This section reports on a search for the biaxial strain in the (001) plane at which MgZn3Se3S (Pm) attains a volume per atom of 23.68 Å³, with a tolerance of 0.04 Å³. All runs use MACE-MPA-0 in MACE 0.3.16. Only the settings -2, -1, 0, +1 and +2 % are open to calculation in the present work.

The initial run was made at +2 % and produced 24.01 Å³. It is established that stretching a crystal usually gives it more volume. Given that the value so far is too high, the next setting to examine is 0 %, and its result is 23.67 Å³. This value agrees with the target of 23.68 Å³ within the tolerance, and the search ends here. If the runs are interpolated, 23.68 Å³ exactly is expected at approximately +0.06 %.